The task is set for NbAlRu2 (Heusler). At which pressure does its volume per atom come to 14.87 Å³, within 0.01 Å³? Calculations with PET-OMat-S in UPET 0.3.1 are used to answer this. Only the settings 0, 1.5, 3 and 4.5 GPa are available for runs.

The first run is made at 1.5 GPa. It gives 14.78 Å³.

The present value is too low. The side to search is set by a known relation: pressure lowers the volume per atom. Accordingly 0 GPa is used. It yields 14.87 Å³. With this, the tolerance is met after two runs. No further runs are made.